## Tuning the static permittivity of S (P3_221) by pressure

Target: a static permittivity of 8.72 for S (P3_221), within 0.30. Setting varied: pressure. Method: PBE+D3(BJ) in VASP. Keep in mind that the calculations are available at 0, 1.5, 3 and 4.5 GPa and at no other settings.

The first run, at 0 GPa, gives 6.14.

We began at the edge of the range of settings, and the value fell short. The search can only continue on the remaining side, and the next candidate is 1.5 GPa, giving 7.79.

Drawing a straight line through the last two results, the target falls at about 2.3 GPa. The nearest setting we can use is 3 GPa. It gives 9.36.

This search finds no acceptable setting. The results for the adjacent settings 1.5 GPa and 3 GPa lie on either side of 8.72, and both fall outside the tolerance. 3 GPa is closer, with 9.36. By linear interpolation, the target corresponds to roughly 2.4 GPa.